Finding the share of Ga replaced by Al that gives GaN (wurtzite) the wanted mean nearest-neighbour distance

The mean nearest-neighbour distance of GaN (wurtzite) should come to 1.9665 Å, within 0.0030 Å. I searched for the share of Ga replaced by Al that does this, using PBE in VASP. Keep in mind that the settings are limited to 0, 12.5, 62.5, 75 and 100 %.

First I tried 100 %. The result was 1.9016 Å. The value from the first run was too low, and that run already used an extreme setting. So the search can only go one way. 75 % comes next and gives 1.9099 Å. Still short of the target, though the direction was right. I tried 12.5 % next. The result was 1.9459 Å.

The step helped but fell short. So I went further, to 0 %. That gave 1.9677 Å. This lies within the tolerance of the target. The search took four runs. Interpolating between runs, exactly 1.9665 Å would be reached at about 0.7 %.